Search for the pressure that brings the minimum direct gap of Mg5ZnO6 (Cmmm) to 3.95 eV, within 0.03 eV. The values are calculated with optB88-vdW in CP2K 2026.2. The set of possible settings is fixed. It consists of 0, 2.5, 5 and 7.5 GPa.

At 0 GPa, the first run gives 3.64 eV. The first run used a setting at one end of the range. Its result was too low. Only settings on one side remain. The next run uses 5 GPa and gives 3.90 eV. The step was in the right direction. It was too small. At 7.5 GPa the value is 4.03 eV. No setting meets the tolerance. 5 GPa and 7.5 GPa are neighbouring settings. The target 3.95 eV lies between their results, but neither result is close enough. The closer one is 5 GPa, with 3.90 eV. A straight line between the two results reaches the target at about 6.0 GPa.